**Share of Hf replaced by Al as a control parameter for the elastic constant C44 of HfB2 (P6/mmm)**

The target is an elastic constant C44 of 165.7 GPa for HfB2 (P6/mmm), with an accepted deviation of 10.0 GPa. The required share of Hf replaced by Al is found from a series of PET-OMAD-S calculations in UPET 0.3.1. Only the settings 0, 25, 75 and 100 % are available for runs.

At 0 %, a value of 221.1 GPa is obtained in the first run.
The first run was made at the extreme setting of the range, and the value obtained there was too high. Only settings on one side remain, so 25 % is run next. It gives 169.6 GPa.
The target is met at 25 %, where the value is 169.6 GPa. The search required two runs.